# Tuning the mean nearest-neighbour distance of Sc2Te3 (single layer) by share of Sc replaced by Sb

We ask at which share of Sc replaced by Sb the mean nearest-neighbour distance of Sc2Te3 (single layer) reaches 2.95 Å, within 0.01 Å. PBE calculations in VASP 6.6.1 answer this. Calculations are available only at 0, 25, 62.5, 75 and 100 %.

We start at 0 %. This gives 2.89 Å. The search began at an end of the available settings. That result falls short of the target. The next candidate is 25 %, on the only side left. It yields 2.91 Å. A linear estimate from the last two runs gives about 75 %. We run at 75 %, the closest setting, and obtain 2.99 Å. A straight line through the last two runs reaches the target at about 50 %. The nearest available setting is 62.5 %. It gives 2.94 Å. This value is close enough to 2.95 Å. The search is complete after four runs.

The table below lists all runs in the order in which they were made.

| share replaced (%) | mean nearest-neighbour distance (Å) |
|---|---|
| 0 | 2.89 |
| 25 | 2.91 |
| 75 | 2.99 |
| 62.5 | 2.94 |